### A wanted density among crystals of space group R-3

Question: which of 16 crystals of space group R-3 reaches a density of 4.470 g/cm³, within 0.100 g/cm³? I answer it one calculation at a time, with SevenNet-0+D3(BJ) in SevenNet 0.13.0.

I already have the mean atomic mass for each candidate. It is listed here:

```
candidate	mean atomic mass (u)
Li8GeO6	14.9
La2InFeO6	54.4
GaInO3	46.5
Ba2LaTaO6	69.1
ScGaIn2O6	44.0
Sc4Zr2TiO12	31.7
ZnGeO3	37.2
Li8PbO6	23.9
Lu4Ti3O12	54.5
La2TiInO6	53.7
BiI3	147.4
LiBiO3	52.8
Al3GaO6	24.7
SbI3	125.6
KNbO3	36.0
Sc4Zr3O12	34.0
```

I rely on a trend seen in earlier results for crystals of space group R-3: a higher mean atomic mass usually means a higher density.

1. I begin with SbI3 and get a density of 5.144 g/cm³.
2. Too high. Moving to a lower mean atomic mass, the next choice is Lu4Ti3O12 (54.5 u), which yields 8.269 g/cm³.
3. The rule of thumb fails for Lu4Ti3O12: its result moved away from the target. The mean atomic mass alone is not enough. I continue. As the value is too high, Li8GeO6 is calculated next, its mean atomic mass being lower at 14.9 u. The result is 3.126 g/cm³.
4. A linear estimate gives a mean atomic mass of about 25.2 u. Among the remaining candidates, Al3GaO6 is closest with 24.7 u. It gives 4.600 g/cm³.
5. A straight line through the last two results puts the target at a mean atomic mass of about 23.8 u. Of those left, Li8PbO6 comes nearest, at 23.9 u. It gives 4.401 g/cm³.

That matches 4.470 g/cm³, so the search ends here.